Among 11 crystals of four elements, the aim was to find one with an effective electron mass of 1.44 mₑ within 0.05 mₑ. The effective electron mass was calculated for one candidate at a time with mBJ in VASP 6.6.1. These calculations were performed on structures previously relaxed with HSE06.

For each candidate, the minimum direct gap was already available from earlier calculations and is listed here.

```json
[
  {"candidate": "Ba2TaAlO6 (Fm-3m)", "minimum direct gap (eV)": 4.805},
  {"candidate": "LiAl2AgS4 (I-4)", "minimum direct gap (eV)": 4.064},
  {"candidate": "LiAl2AgSe4 (I-4)", "minimum direct gap (eV)": 3.185},
  {"candidate": "LaY2Sc3O9 (Cm)", "minimum direct gap (eV)": 4.636},
  {"candidate": "LaLu3Y2O9 (Cm)", "minimum direct gap (eV)": 5.019},
  {"candidate": "SrTaNO2 (P4mm)", "minimum direct gap (eV)": 2.832},
  {"candidate": "CaSn2PbO6 (P4/mmm)", "minimum direct gap (eV)": 3.158},
  {"candidate": "Cd2Si2AsP3 (C2)", "minimum direct gap (eV)": 1.990},
  {"candidate": "CaTaNO2 (P4mm)", "minimum direct gap (eV)": 3.502},
  {"candidate": "LuScTa2O8 (I-4m2)", "minimum direct gap (eV)": 5.028},
  {"candidate": "Be2Cd3Se4S (I-4m2)", "minimum direct gap (eV)": 2.158}
]
```

The choice was guided by earlier results for crystals of four elements, in which a larger minimum direct gap mostly went with a larger effective electron mass.

The search began with Be2Cd3Se4S, which gave 0.22 mₑ.

The value was below the target. A crystal with a larger minimum direct gap, LiAl2AgS4 at 4.064 eV, was calculated next and yielded 0.34 mₑ.

Since the value fell short of the target, the next candidate had a larger minimum direct gap. This was LuScTa2O8 (5.028 eV), which gave 1.56 mₑ.

Fitting a straight line to the last two points gave a minimum direct gap of roughly 4.933 eV for the target. The candidate nearest to this, LaLu3Y2O9 (5.019 eV), gave 2.09 mₑ.

With LaLu3Y2O9, the value departed from the target, contrary to the guide. Since the minimum direct gap was evidently not the only influence, more candidates were tried. Since the value exceeded the target, the next candidate had a smaller minimum direct gap. This was LaY2Sc3O9 (4.636 eV), which gave 1.44 mₑ.

This value agreed with the target of 1.44 mₑ within the tolerance, and the crystal was taken as the one sought.